At what biaxial strain in the (001) plane does the mean nearest-neighbour distance of AlIn3N4 (Pm) come to 2.041 Å within 0.002 Å? I determined this with PBEsol calculations in VASP. The available runs cover -3, -1.5, 0, +1.5 and +3 % and nothing in between.

My first calculation is at -3 %. It gives 2.001 Å. At this point the value was too low, and it is known that stretching a crystal usually moves its atoms apart. Following that, I tried 0 %, which gave 2.020 Å. A straight line through the last two runs reaches the target at about +3.3 %. The nearest setting available is +3 %, which gives 2.042 Å. That is within the tolerance, so I ended the search here after three runs.

Each run discussed in this entry appears in the following table, in the order it was made.

```
strain (%)  mean nearest-neighbour distance (Å)
-3                                        2.001
0                                         2.020
3                                         2.042
```